We look for the biaxial strain in the (010) plane that brings the volume per atom of HfSi2SnO8 (P2) to 11.18 Å³, to within 0.02 Å³, with PET-OMAD-S calculations run in UPET 0.3.1. Runs can be done only at -1, 0, +1 and +2 %.

We start at 0 % and obtain 10.97 Å³. So far the result is too low, and stretching a crystal usually gives it more volume. The search therefore moves to +2 % and obtains 11.19 Å³. That meets the target 11.18 Å³ within the tolerance. Search complete after two runs. Exactly 11.18 Å³ would require about +1.91 %, by interpolation between the runs.